Finding a wanted maximum zone-centre phonon frequency without LO shift among crystals of three elements

Among 13 crystals of three elements, you look for a maximum zone-centre phonon frequency without LO shift of 158 cm⁻¹, with a tolerance of 10 cm⁻¹. The calculations run one by one in MACE 0.3.16 with MACE-MPA-0. Previous calculations supply the mean nearest-neighbour distance of all candidates, listed below.

| candidate | mean nearest-neighbour distance (Å) |
|---|---|
| TaAl2Ni (Heusler) | 2.6431 |
| Zr2NbAl9 (C2/m) | 2.7178 |
| CaY2Se4 (spinel) | 2.8502 |
| InRuF4 (P-43m) | 2.1125 |
| LaScO3 (Pmm2) | 2.1868 |
| Ta3Si4Ge2 (Fmm2) | 2.7044 |
| In4CuAu (I422) | 2.8729 |
| CeSeO (half-Heusler) | 2.7549 |
| FeNi2Pt (Pmm2) | 2.5480 |
| CdCu3O4 (P3m1) | 1.9952 |
| MgHg5O6 (Cm) | 2.1877 |
| MnNi2Pt (C2/m) | 2.5937 |
| Cu3IBr2 (P-3m1) | 2.7565 |

Among crystals of three elements, those with a larger mean nearest-neighbour distance mostly have a lower maximum zone-centre phonon frequency without LO shift in earlier results, and this guides our choice. Zr2NbAl9 comes first, with a maximum zone-centre phonon frequency without LO shift of 377 cm⁻¹. Since the value exceeds the target, In4CuAu comes next, with a larger mean nearest-neighbour distance of 2.8729 Å. It gives 163 cm⁻¹. That matches the target of 158 cm⁻¹, and the search ends after two runs.